Our goal is a surface energy of 0.354 J/m², within 0.030 J/m², among 11 films that contain magnesium. We run SevenNet-l3i5 in SevenNet 0.13.0 on one candidate at a time. Earlier calculations give the mean nearest-neighbour distance for each of the candidates, as listed below.

\begin{tabular}{lrrr}
\hline
candidate & crystal structure & film & mean nearest-neighbour distance (Å) \\
\hline
Mg2SnS3(010) & Immm & 13.7 Å & 2.626 \\
MgCuAs(001) & P4/nmm & 12.6 Å & 2.630 \\
MgGeO3(11-20) & R-3 & 9.9 Å & 1.896 \\
NaMgF3(100) & Pnma & 11.0 Å & 2.033 \\
MgZn2CdTe4(010) & Cm & 6.7 Å & 2.679 \\
MgNb2O6(100) & P-42\_1m & 7.1 Å & 1.906 \\
MgSnN2(11-20) & R3m & 3.4 Å & 1.973 \\
Li2Mg(100) & Cmcm & 12.2 Å & 2.840 \\
MgAl2(0001) & CdI2 type & 14.3 Å & 2.919 \\
Mg2Pt3O8(0001) & R-3m & 9.7 Å & 2.044 \\
MgBe3O4(010) & Cm & 4.3 Å & 1.607 \\
\hline
\end{tabular}

Within films that contain magnesium, earlier results link the two properties. Crystals with a larger mean nearest-neighbour distance mostly have a lower surface energy, and we pick the next candidate with this in mind.

For MgCuAs(001), the first crystal we try, the result is 0.480 J/m². Since the result is too high, the next candidate should have a larger mean nearest-neighbour distance. We take Li2Mg(100) (2.840 Å) and get 0.373 J/m². That matches the target within the tolerance, and the search ends with this crystal.